### Which of the crystals that contain sulfur has the wanted Young's modulus

The task is to find, among 10 crystals that contain sulfur, one with a Young's modulus of 49.53 GPa ± 2.00 GPa. Candidates are calculated one by one with PET-MAD-S 1.6+D3(BJ) in UPET 0.3.1. The candidates and their volumes per atom from earlier calculations are listed in the table.

| candidate | volume per atom (Å³) |
|---|---|
| NbReMoS6 (Cm) | 18.10 |
| Mg6Te4SeS (C222) | 29.80 |
| ScInS2 (R-3m) | 22.43 |
| ZnS (zinc blende) | 19.27 |
| Zr4Hf3SnS16 (C2/m) | 22.69 |
| WMoSe2S2 (P-6m2) | 19.15 |
| SnSeS (P2/m) | 24.49 |
| WMo3S8 (Pmm2) | 17.87 |
| AlCuSeS (Cc) | 19.55 |
| GaS (R3m) | 21.35 |

In crystals that contain sulfur, volume per atom and Young's modulus mostly move in opposite directions, according to earlier results. So a larger volume per atom points to a lower Young's modulus. This guides the choice.

The search starts with ZnS. The result is 89.99 GPa. This is above the target. A candidate with a larger volume per atom is needed, and SnSeS (24.49 Å³) is chosen. It gives 49.66 GPa. This crystal is the one sought. No further candidates need checking.